Finding a crystal with a chosen maximum zone-centre phonon frequency without LO shift among crystals of three elements

Which of 10 crystals of three elements has a maximum zone-centre phonon frequency without LO shift of 196 cm⁻¹, within 8 cm⁻¹? To answer this, candidates are calculated one after another with PBEsol in the unnamed code.

Values of mean nearest-neighbour distance from earlier calculations are collected for all candidates in the following table.

```
candidate  structure  mean nearest-neighbour distance (Å)
TaCu3Se4       P-43m                                 2.43
Sn3SeS2         Immm                                 2.88
ThGeS         I4/mmm                                 2.84
Al4SbAs3       P-43m                                 2.50
Ni5Si3Ge2       C2/m                                 2.34
TiAl2Ru        F-43m                                 2.64
Zr4Bi4C       I4/mmm                                 2.68
ThAl8Pd4      I4/mmm                                 2.66
Sc3GaAs4        P3m1                                 2.60
Sn5PbSe6        C2/m                                 2.96
```

For crystals of three elements, earlier results show that a larger mean nearest-neighbour distance mostly goes with a lower maximum zone-centre phonon frequency without LO shift, and the choice of candidates followed this trend. For the first candidate, Sc3GaAs4, the result is 273 cm⁻¹. The value lies above the target. The next candidate, Zr4Bi4C, has a larger mean nearest-neighbour distance of 2.68 Å and gives 441 cm⁻¹. Contrary to the rule of thumb, the result for Zr4Bi4C is further from the target. This means the mean nearest-neighbour distance is not all that counts, and another candidate is needed. Since the value is too high, the next candidate is Sn5PbSe6, with a larger mean nearest-neighbour distance of 2.96 Å. Its result is 143 cm⁻¹. From a straight line through the last two results, the target should lie at a mean nearest-neighbour distance of about 2.91 Å. Sn3SeS2, at 2.88 Å, is the nearest of those left and gives 195 cm⁻¹. This crystal meets the target within the tolerance, which ended the search after four runs.